Among 17 carbon-doped crystals that contain germanium, we look for one with a change in volume per atom of -4.576 %, within 0.200 %, calculating the change in volume per atom with PBE in VASP 6.6.1 for one candidate at a time.

Earlier calculations give the distance to the site's neighbours for every candidate, as summarised in the following table.

```json
[
  {"candidate": "Si5Ge", "crystal structure": "P3m1", "defect": "C-doped, cell of 36 atoms", "mean distance to neighbours (Å)": 2.008},
  {"candidate": "Si7Ge3", "crystal structure": "Imm2", "defect": "C-doped, cell of 30 atoms", "mean distance to neighbours (Å)": 2.007},
  {"candidate": "Si2GeSn", "crystal structure": "R3m", "defect": "C-doped, cell of 28 atoms", "mean distance to neighbours (Å)": 2.160},
  {"candidate": "SiGe5N8", "crystal structure": "R-3m", "defect": "C-doped, cell of 28 atoms", "mean distance to neighbours (Å)": 1.978},
  {"candidate": "Mg2SiGeN4", "crystal structure": "Pc", "defect": "C-doped, cell of 32 atoms", "mean distance to neighbours (Å)": 2.019},
  {"candidate": "Si13Ge3", "crystal structure": "R3m", "defect": "C-doped, cell of 32 atoms", "mean distance to neighbours (Å)": 2.071},
  {"candidate": "Ge2SiN4", "crystal structure": "P2_1/m", "defect": "C-doped, cell of 28 atoms", "mean distance to neighbours (Å)": 1.879},
  {"candidate": "Zr3Ge3N8", "crystal structure": "R3", "defect": "C-doped, cell of 28 atoms", "mean distance to neighbours (Å)": 2.046},
  {"candidate": "SiGe2Sn", "crystal structure": "Pm", "defect": "C-doped, cell of 24 atoms", "mean distance to neighbours (Å)": 2.214},
  {"candidate": "Si4GeSnN8", "crystal structure": "Pm", "defect": "C-doped, cell of 28 atoms", "mean distance to neighbours (Å)": 1.845},
  {"candidate": "Si2GeN4", "crystal structure": "I-42d", "defect": "C-doped, cell of 28 atoms", "mean distance to neighbours (Å)": 1.860},
  {"candidate": "Si5GeN8", "crystal structure": "I-4", "defect": "C-doped, cell of 28 atoms", "mean distance to neighbours (Å)": 1.845},
  {"candidate": "ZnGeN2", "crystal structure": "P3m1", "defect": "C-doped, cell of 36 atoms", "mean distance to neighbours (Å)": 1.942},
  {"candidate": "Si3Ge3N8", "crystal structure": "R-3m", "defect": "C-doped, cell of 28 atoms", "mean distance to neighbours (Å)": 1.957},
  {"candidate": "SiGe", "crystal structure": "zinc blende", "defect": "C-doped, cell of 32 atoms", "mean distance to neighbours (Å)": 2.099},
  {"candidate": "Ge", "crystal structure": "diamond", "defect": "C-doped, cell of 32 atoms", "mean distance to neighbours (Å)": 2.108},
  {"candidate": "Hf3Ge3N8", "crystal structure": "R3", "defect": "C-doped, cell of 28 atoms", "mean distance to neighbours (Å)": 2.041}
]
```

Earlier work on carbon-doped crystals that contain germanium shows that their distance to the site's neighbours and change in volume per atom mostly move in opposite directions: a larger distance to the site's neighbours tends to mean a smaller change in volume per atom. This informs our choice.

1. We begin with C-doped Zr3Ge3N8, whose change in volume per atom comes out at 1.551 %.
2. To bring the result down, we pick a crystal with a larger distance to the site's neighbours, namely C-doped SiGe2Sn (2.214 Å), and obtain -4.960 %.
3. Drawing a straight line through the last two points, we expect the target at a distance to the site's neighbours of roughly 2.204 Å. C-doped Si2GeSn, at 2.160 Å, is the nearest of those remaining and gives -4.469 %.

The search ends with C-doped Si2GeSn, which gives -4.469 % and so meets the target after three runs.